## Selection of a crystal with a required transverse speed of sound from crystals of space group P4/mmm that contain tungsten

The question addressed here is which of 12 crystals of space group P4/mmm that contain tungsten reaches a transverse speed of sound of 1.813 km/s, with a tolerance of 0.060 km/s. It is answered by calculating the transverse speed of sound with MACE-MPA-0 in MACE 0.3.16, candidate by candidate. Previous calculations give the following values of the mean nearest-neighbour distance for the candidates.

\begin{tabular}{lr}
\hline
candidate & mean nearest-neighbour distance (Å) \\
\hline
CoPtW6 & 2.735 \\
Hf5WN6 & 2.222 \\
PtIrW6 & 2.796 \\
CoRu2W & 2.662 \\
NbWSiC & 2.375 \\
NbWGe4 & 2.741 \\
Ta4WMo5 & 2.778 \\
AlCo2W & 2.497 \\
TaWGe4 & 2.741 \\
TaW2Mo & 2.770 \\
VWGe4 & 2.676 \\
TiTaW2 & 2.782 \\
\hline
\end{tabular}

The search is guided by earlier results for crystals of space group P4/mmm that contain tungsten: in these, a larger mean nearest-neighbour distance is mostly accompanied by a lower transverse speed of sound.

The search begins with TaW2Mo, for which the calculated transverse speed of sound is 2.737 km/s.

With the value too high, PtIrW6 is chosen next for its larger mean nearest-neighbour distance of 2.796 Å. The calculation returns 1.843 km/s.

This crystal therefore meets the target of 1.813 km/s within the tolerance and is the one sought.